Finding a crystal with a given maximum zone-centre phonon frequency without LO shift among crystals that contain bismuth

The question is which of 10 crystals that contain bismuth reaches a maximum zone-centre phonon frequency without LO shift of 384.8 cm⁻¹, to within 20.0 cm⁻¹. Each candidate is calculated separately with PBEsol, using VASP 6.6.1. Earlier calculations give the volume per atom of each candidate, as listed below.

| candidate | structure | volume per atom (Å³) |
|---|---|---|
| GaInBiP | Pmm2 | 28.18 |
| LiBi | P4/mmm | 22.98 |
| MgHgBi | half-Heusler | 27.78 |
| In3BiO6 | R3 | 13.59 |
| NaTi2BiO6 | R3 | 11.63 |
| Ca2BiSbO6 | C2/m | 13.92 |
| LiBiTe2 | R-3m | 28.49 |
| SrFe2Bi2 | I4/mmm | 23.26 |
| GeBiTe2 | P2/m | 29.50 |
| CaAuBi | half-Heusler | 26.79 |

To decide which candidate to try, we use what is known about crystals that contain bismuth. Earlier results show that those with a larger volume per atom mostly have a lower maximum zone-centre phonon frequency without LO shift.

We start with CaAuBi, which gives 178.5 cm⁻¹. To raise the result, we choose a smaller volume per atom. The candidate LiBi (22.98 Å³) gives 269.0 cm⁻¹. The value is short of the target, so a crystal with a smaller volume per atom comes next. For Ca2BiSbO6, with 13.92 Å³, the result is 665.9 cm⁻¹. The search ends here without a match. From the results so far and the rule that guided the search, the wanted crystal should have a volume per atom between 13.92 Å³ and 22.98 Å³. None of the untried candidates falls in that range. The closest result was that of LiBi, at 269.0 cm⁻¹.